Sought: a crystal among 11 crystals of space group P3m1 that contain sulfur with a formation energy of −0.62 eV/atom, to within 0.03 eV/atom. Calculations use PW91 in SIESTA 5.4.2, one candidate after another. The following values of mean nearest-neighbour distance for the candidates come from earlier calculations.

```
candidate	mean nearest-neighbour distance (Å)
Mg3ZnS4	2.43
Cd6SeS5	2.56
Zn6SeS5	2.36
Hg6SeS5	2.58
CdHgTeS	2.65
Hg2SeS	2.61
Hg6Te2SeS3	2.64
Mg4As2S	2.50
Cd2SeS	2.59
MgCd2S3	2.51
Cd3TeSeS	2.66
```

Within crystals of space group P3m1 that contain sulfur, mean nearest-neighbour distance and formation energy mostly rise together in earlier results, with a larger mean nearest-neighbour distance giving a higher formation energy. This guides which candidate comes next.

The first candidate is Hg6Te2SeS3, and its formation energy comes out as −0.33 eV/atom. That is too high, so a crystal with a smaller mean nearest-neighbour distance comes next: Hg6SeS5, with 2.58 Å. It gives −0.44 eV/atom. By a straight line through the last two results, the target lies at a mean nearest-neighbour distance of roughly 2.48 Å. Next is Mg4As2S (2.50 Å), with a result of −0.62 eV/atom. This crystal meets the target within the tolerance, which ends the search.